The question is which of 10 crystals that contain nickel has a net spin moment per atom of 0.57 μB, to within 0.04 μB. We answer it with r2SCAN+rVV10 calculations in the unnamed code, one candidate at a time. We use crystal structures that were previously relaxed with PBEsol.

We collect the density of states near the Fermi level of the candidates, taken from earlier calculations, in the following table.

```
candidate          DOS within 0.2 eV of the Fermi level (states/eV per atom)
GdNi5 (P6/mmm)                                                          0.73
AlCoNi2 (R-3m)                                                          0.81
FeNi2 (I4/mmm)                                                          0.63
Co2Ni2PdPt (P3m1)                                                       1.01
MnFe4Ni5 (P2/m)                                                         0.56
NiPd (P4/mmm)                                                           1.26
Co2Ni2Cu (R-3m)                                                         0.90
CoNiRu (P2_1/m)                                                         1.04
FeNi (P4/mmm)                                                           0.55
Ni3Pd4 (R-3m)                                                           0.90
```

The choice follows a trend from earlier results for crystals that contain nickel: those with a higher density of states near the Fermi level mostly show a smaller net spin moment per atom.

For CoNiRu, the first candidate, we obtain a net spin moment per atom of 0.90 μB. This is too high, so we turn to a crystal with a higher density of states near the Fermi level: NiPd, with 1.26 states/eV per atom, gives 0.60 μB. This crystal therefore matches the target of 0.57 μB, and the search stops after two runs.